The share of Cd replaced by Hg at which the density of CdTe (zinc blende) reaches 7.4 g/cm³, within 0.1 g/cm³, is sought here by calculations with PBEsol in the unnamed code. The settings considered here are restricted to 0, 25, 50, 75 and 100 %.

Starting at 100 %, the calculation gives 7.9 g/cm³.

Since the result at the outermost setting already exceeded the target, only settings on one side were left. The calculation was then repeated with 50 %, which gave 6.9 g/cm³.

A linear estimate from the last two runs places the target near 75 %. The closest setting available is 75 %, and it yields 7.4 g/cm³.

The target is thus reached within the tolerance, and the search was completed after three runs.